This section finds the biaxial strain in the (0001) plane that gives Ga3In2As5 (R3m) a density of 5.372 g/cm³. The tolerance is 0.009 g/cm³. PBEsol calculations in the unnamed code are used. Runs are possible only at -0.75, 0, +0.75 and +1.5 %.

The search begins at 0 %, which gives 5.434 g/cm³. So far the value is too high. We know that stretching a crystal usually lowers its density. The search therefore moves to +0.75 % and obtains 5.375 g/cm³. This meets the target. At +0.75 % the value is 5.375 g/cm³. The search took two runs.